**Finding the biaxial strain in the (100) plane at which GeO2 (rutile) reaches a given minimum direct gap**

We want to find the biaxial strain in the (100) plane that brings the minimum direct gap of GeO2 (rutile) to 1.291 eV, with a tolerance of 0.020 eV, using RPBE+D3 calculations in PySCF 2.15.1. Before these calculations, the structures were relaxed with PBE, a different method. In this exercise the calculations can be carried out only at the settings -1, 0, +1 and +2 %, so the answer must be chosen from among these values.

Our first run is made at +2 %, and it gives 0.820 eV. The value from the first run, made at an extreme setting, is too low. Because no setting lies further out on that side, the search must turn toward the others, and the next run, with +1 %, gives 0.938 eV. The last step went the right way but not far enough, so we continue further to 0 %. This gives 1.083 eV. Drawing a straight line through the last two results, we expect the target near -1.4 %. We therefore run at -1 %, the closest setting available, and obtain 1.280 eV. The result lies within the tolerance, and the search for 1.291 eV is complete after four runs.

For reference, every run from this exercise is collected in the following table in the order it was carried out.

```
strain (%)  minimum direct gap (eV)
2                             0.820
1                             0.938
0                             1.083
-1                            1.280
```